**Finding the share of S replaced by Se that gives CdZnS2 (P-4m2) the wanted band gap**

Here's a search for the share of S replaced by Se at which CdZnS2 (P-4m2) has a band gap of 0.81 eV (tolerance 0.03 eV). All runs are PW91, done in GPAW 26.7.0. The atomic positions and cells were relaxed with PBEsol first, and the calculations here were run on those structures. For reference, the setup only allows runs at 0, 25, 50, 75 and 100 %.

Starting at 75 %, the result is 0.91 eV. That's too high, and from one run there's no telling which way to go, so the second run is at 25 %. It gives 1.24 eV. Going by a straight line through the previous two points, the target should be near 90 %. At 100 %, the nearest setting on offer, the result is 0.80 eV. Good enough, as it's inside the tolerance, and the search ends there.